We want the pressure at which Ge5PbC2 (P3m1) has a volume per atom of 18.643 Å³, give or take 0.020 Å³. The runs below use rev-vdW-DF2 in VASP. The settings available are 0, 0.5, 1 and 1.5 GPa. No other values can be run.

I started at 0 GPa, which gives 18.907 Å³. At this point the result is too high. The physics helps here: pressure lowers the volume per atom. So 0.5 GPa is the sensible next step, and it returns 18.776 Å³. From the last two results, a straight line hits the target at roughly 1.01 GPa. The nearest setting, 1 GPa, gives 18.647 Å³. That is within the tolerance, so the search stops here.

The table below lists every run from above in the order it was carried out.

| pressure (GPa) | volume per atom (Å³) |
|---|---|
| 0 | 18.907 |
| 0.5 | 18.776 |
| 1 | 18.647 |